# Screening crystals that contain silicon by band gap

Here is the search for a band gap of 1.99 eV, within 0.09 eV, among 11 crystals that contain silicon. The band gap was calculated for one candidate at a time, with LAK in VASP. The crystal structures themselves come from an earlier relaxation with r2SCAN.

For guidance, the table below gives the known mean atomic mass of each candidate.

| candidate | mean atomic mass (u) |
|---|---|
| CoNi2PdSi8 (Pmm2) | 42.28 |
| Cr2AlSi (P6_3/mmc) | 39.76 |
| Ti5Si3Ge2 (P2/m) | 46.88 |
| Si6GeC5 (P31m) | 25.10 |
| Si2GeC5 (Cm) | 23.61 |
| TiTa2NbSi4 (Pmm2) | 76.88 |
| Hf2WSiO8 (Pm) | 58.07 |
| BSi2As (I-42d) | 35.48 |
| ZnSiP2 (I-42d) | 38.85 |
| Al3Mo3SiGe2 (C2) | 60.24 |
| TiSiGe2O8 (Cmmm) | 29.10 |

Earlier results for crystals that contain silicon show that those with a higher mean atomic mass mostly have a smaller band gap, and I used that to guide the choice.

The first candidate was Cr2AlSi, with a band gap of 0.00 eV. The value falls short, which calls for a lower mean atomic mass. Si2GeC5, with 23.61 u, gave 1.90 eV. This crystal fits the target, so no further candidates needed checking.